**Search among crystals of three elements for a target effective electron mass**

Among 8 crystals of three elements, we looked for an effective electron mass of 0.19 mₑ to within 0.01 mₑ, calculating one candidate at a time with PBEsol+D3(BJ) in VASP. The structures used here had been relaxed beforehand with r2SCAN. Earlier calculations had given the minimum direct gap for every candidate, as shown in the following table.

```
candidate         minimum direct gap (eV)
GaAlAs2 (Cm)                         0.84
SrCa2As2 (P-3m1)                     1.66
GaIn3S6 (R3)                         0.50
AlInAs2 (I-42d)                      0.71
SrGa2Se4 (Cccm)                      1.88
InAlSb2 (I-42d)                      0.48
Ga7As6P (R3)                         0.59
SrAl2Se4 (Cccm)                      2.96
```

For crystals of three elements, earlier results indicated that the effective electron mass is mostly larger where the minimum direct gap is larger. The choice was guided by this. For SrCa2As2, the first candidate, the result was 0.66 mₑ. The value was above the target. We moved to a smaller minimum direct gap and took InAlSb2 (0.48 eV), which gave 0.03 mₑ. Joining the last two results by a straight line gave a minimum direct gap of about 0.78 eV. We took GaAlAs2, the nearest remaining candidate at 0.84 eV, and got 0.09 mₑ. The search was closed after three runs without finding a suitable crystal. To reach 0.19 mₑ, the minimum direct gap would have had to lie between 0.84 eV and 1.66 eV, going by the rule and the results obtained. The untried candidates all fell outside this range. The closest value recorded was 0.09 mₑ, for GaAlAs2.